The biaxial strain in the (11-20) plane required for a target density in Nb3Ga2W3 (R32)

To locate the biaxial strain in the (11-20) plane that brings the density of Nb3Ga2W3 (R32) to 12.37 g/cm³ (tolerance 0.01 g/cm³), we carried out a series of r2SCAN calculations with VASP. Calculations are available only at the following settings: 0, +0.5, +1 and +1.5 %.

An initial calculation at 0 % yields 12.42 g/cm³. Because stretching a crystal usually lowers its density, a value that is too high indicates on which side the target lies. The next run was therefore made at +0.5 % and yielded 12.37 g/cm³. The tolerance is thus satisfied, and the search terminates after two runs.